We have 11 crystals that contain tungsten. We want one with a c-axis phonon-limited resistivity at 300 K of 12 μΩ cm, give or take 2 μΩ cm. Each candidate is calculated separately with PBEsol in the unnamed plane-wave code. Earlier calculations already give the Drude plasma energy for each candidate. The table shows them.

```
candidate	structure	Drude plasma energy (eV)
W2MoC3	P-6m2	3.6
TaW2	P-3m1	7.4
NbW4	R-3m	7.2
TaW2Mo	P4/mmm	7.0
HfTiWC3	P3m1	4.3
CoW	P4/mmm	6.5
CuW	P4/mmm	7.4
VW2N3	R32	6.3
AlIr2W	P4/mmm	5.8
TaW2C3	P-6m2	4.1
WMoN2	P3m1	5.2
```

Here is a rule of thumb for crystals that contain tungsten. When the Drude plasma energy is higher, the c-axis phonon-limited resistivity at 300 K is mostly lower. Earlier results support this, and we use it to choose. The first candidate is CoW. Its c-axis phonon-limited resistivity at 300 K comes out at 8 μΩ cm. Too low. We move to VW2N3, whose Drude plasma energy is lower at 6.3 eV. That gives 12 μΩ cm. This is close enough to 12 μΩ cm. So this crystal is the one we wanted.